## Finding the biaxial strain in the (0001) plane that gives GaFe3Bi (R-3m) a chosen mean nearest-neighbour distance

The goal is a mean nearest-neighbour distance of 2.5842 Å for GaFe3Bi (R-3m), with a tolerance of 0.0005 Å. We vary the biaxial strain in the (0001) plane and calculate each case with PBE in GPAW. Only a fixed set of settings can be run: -1.6, -0.8, 0, +0.8 and +1.6 %.

The search begins at -1.6 %, and this run gives 2.5764 Å. Here the result is too low. Since stretching a crystal usually moves its atoms apart, we can tell where to look rather than guess. The next run uses 0 %, and it yields 2.5820 Å.

The last two runs define a straight line. It meets the target at about +0.63 %, so we take the nearest setting, +0.8 %. The result is 2.5842 Å. The result lies within the tolerance, so no further runs are needed.